# Which share of Se replaced by S gives W3TeSe5 (single layer) the wanted mean nearest-neighbour distance

For W3TeSe5 (single layer), the share of Se replaced by S that gives a mean nearest-neighbour distance of 2.4911 Å, within 0.0050 Å, is sought here with MACE-MPA-0 in MACE 0.3.16. Calculations can be carried out only at the following settings: 0, 40, 60, 80 and 100 %.

The search starts at 80 %, which gives 2.4656 Å. This is too low, and one run does not show which way to go, so a second run is made at 100 %. It gives 2.4534 Å.

Drawing a straight line through the last two results points to about 38 %. At 40 %, the nearest setting available, the result is 2.4915 Å. This is within the tolerance of the target, and the search ends.